We ask what thickness of a film with (110) faces brings the surface energy of GaP (zinc blende) to 1.055 J/m², allowing a deviation of 0.001 J/m². The answer is sought through calculations with r2SCAN+rVV10 in the unnamed code. At our disposal are runs at the settings 3.9, 7.8, 11.7 and 15.6 Å and at no others, and it is within this set that the answer has to be found.

The first run, at 15.6 Å, gives 1.058 J/m². The search began at an end of the available settings, where the result proved too high. With every remaining option on the opposite side, the natural next step was 7.8 Å, and it produced 1.040 J/m². With the target bracketed by the runs at 7.8 Å and 15.6 Å, the next setting is 11.7 Å, lying between them. It yields 1.055 J/m². With this value inside the tolerance, the search comes to an end.